The task: find among 8 crystals of space group Cmm2 one whose Young's modulus is 72 GPa, within 1 GPa. I worked through the candidates one at a time with Stillinger-Weber in LAMMPS. I started from earlier calculations, which provide the mean nearest-neighbour distance of every candidate, as listed below.

```
candidate      mean nearest-neighbour distance (Å)
Zn3CdTeSe2S                                   2.46
CdHg3Te2S2                                    2.61
ZnCd3Te2S2                                    2.53
ZnCd3Te2Se2                                   2.60
Zn2Cd3Hg3Se8                                  2.54
Zn6Cd2Te2SeS5                                 2.44
Zn3CdTe2Se2                                   2.55
Zn3CdTe2S2                                    2.48
```

For crystals of space group Cmm2, earlier results show a clear tendency: a larger mean nearest-neighbour distance mostly comes with a lower Young's modulus. I let this guide the choice. I began with Zn3CdTeSe2S and got 86 GPa. That is too high, so next comes a crystal with a larger mean nearest-neighbour distance: ZnCd3Te2S2, with 2.53 Å. It gives 72 GPa. This is the crystal I was looking for, and the search ends after two runs.